At which isotropic strain does the volume per atom of CaHBr (P4/nmm) reach 17.65 Å³, within 0.10 Å³? Calculations with r2SCAN in the unnamed plane-wave code are used to find it. Runs are possible at -4.47, -1.55, 0 and +0.45 % only.

A first calculation at −1.55 % yields 19.25 Å³.
The current value is too high. Since a stretched lattice has more volume per atom, the next run uses −4.47 %, which gives 17.59 Å³.
This matches the target within tolerance. Two runs in total.